# Searching aluminium vacancies for a wanted defect formation energy

To find a defect formation energy of 3.3 eV within 0.4 eV among 9 aluminium vacancies, we calculated the candidates one at a time with MACE-MPA-0 in MACE 0.3.16.

Earlier calculations give the outward shift of the neighbours of each candidate, listed below.

| candidate | crystal structure | defect | mean outward shift of neighbours (Å) |
|---|---|---|---|
| AlN | rock salt | Al vacancy, +0.8% biaxial strain in the (111) plane, cell of 31 atoms | 0.09 |
| ScAl2InO6 | R3 | Al vacancy (site 2 of 2), cell of 39 atoms | 0.17 |
| Al2SiO5 | P-1 | Al vacancy (site 4 of 4), cell of 31 atoms | 0.17 |
| TiAlNi2 | Heusler | Al vacancy, cell of 31 atoms | -0.04 |
| Al2BiAs | P3m1 | Al vacancy (next to 1 As and 3 Bi), cell of 35 atoms | -0.30 |
| MgAl2 | P-3m1 | Al vacancy, cell of 26 atoms | -0.01 |
| Al2SbAs | Cm | Al vacancy (site 5 of 6), cell of 23 atoms | -0.27 |
| NaAlO2 | R-3m | Al vacancy, +1.2% biaxial strain in the (0001) plane, cell of 27 atoms | 0.21 |
| Lu2Al3Fe | R-3m | Al vacancy, cell of 23 atoms | 0.02 |

Among aluminium vacancies, a larger outward shift of the neighbours has mostly gone with a higher defect formation energy in earlier results, and the search uses that as a guide.

Starting with the Al vacancy in ScAl2InO6, we get 11.1 eV. Since that is too high, we pick the Al vacancy in TiAlNi2, whose outward shift of the neighbours is smaller at -0.04 Å. Its result is 3.1 eV. So this is the crystal we were looking for.